The question was what biaxial strain in the (110) plane brings the in-plane stress of AlRu (CsCl type) to -7.43 GPa, give or take 0.70 GPa. I searched for the answer with LDA in SIESTA. Any run I do has to be at one of -1.5, -0.75, +0.75 and +1.5 %, as no other settings are possible.

My first run, at -0.75 %, gave -3.48 GPa. The last result was too high, and since more stretching needs more tensile stress, -1.5 % was the sensible next setting. That run gave -7.05 GPa. That falls within the tolerance, so I did not need further runs. It took two runs in all.